We searched among 14 crystals of space group I4_1md for one with a Debye temperature of 306.97 K, within 10.00 K, calculating the Debye temperature of one candidate at a time with PET-MAD-S 1.6 in UPET.

Before the search, we gathered the volume per atom of each candidate from earlier calculations:

```
candidate  volume per atom (Å³)
NbN                      10.914
NbS                      15.727
TaAs                     17.325
NbP                      15.981
Ga2TeS2                  25.871
TaSi                     16.856
WP                       14.449
CaCuAs                   20.204
NaLuSeS                  22.405
B2TeS2                   17.017
MoP                      14.459
TaP                      15.676
LuAgSeS                  22.161
NbAs                     17.556
```

Among crystals of space group I4_1md, earlier results showed that the Debye temperature was mostly lower where the volume per atom was larger. The search followed this trend.

A first run was made for B2TeS2, giving 502.07 K. The last value exceeded the target, so NaLuSeS, with its larger volume per atom of 22.405 Å³, was calculated next, giving 305.25 K. The result was within the tolerance of the target, which identified this crystal as the one sought.